The target is a band gap of 2.027 eV for SiC (P6_3mc), with a tolerance of 0.010 eV. We vary the biaxial strain in the (0001) plane and compute each setting with PBE in FLEUR MaX-R8.1. Runs are possible only at -2.4, -1.6, -0.8 and 0 %, and the search therefore stays within this set.

We start at −1.6 % and obtain 2.097 eV. Too high. A single run gives no direction, so we add a run at −2.4 %, which yields 2.020 eV.

That meets the tolerance, so no further run is needed. Between the runs, linear interpolation puts the exact value of 2.027 eV near −2.327 %.